**In search of the right biaxial strain in the (0001) plane: the band gap of Li2NbBiO6 (R3)**

The aim here is to find the biaxial strain in the (0001) plane at which Li2NbBiO6 (R3) attains a band gap of 1.42 eV, to within 0.01 eV. The answer comes from calculations with PBEsol, run in VASP 6.6.1. Calculations are available only at the following settings: 0, +1.5, +3 and +4.5 %.

Starting at 0 % gives a value of 1.55 eV. Since the first run already used an extreme setting and its result came out too high, there was no choice about the direction of the next step. That step was +3 %, with a result of 1.42 eV. This meets the target within the tolerance, and two runs were needed in all.